The question addressed by these PBEsol calculations in VASP 6.6.1 is at which share of Y replaced by Sc the Debye temperature of YB2 (P6/mmm) equals 847 K, within a tolerance of 20 K. Only the settings 0, 25, 50, 75 and 100 % were available for the runs.

Starting from 50 %, the first result is 916 K. The value is above the target. Since one run alone does not indicate the direction, a second calculation follows at 100 %, yielding 1123 K. A straight line through the last two runs reaches the target at about 33 %. The nearest available setting is 25 %, which gives 850 K. That value is close enough to the target of 847 K, and no further runs are needed.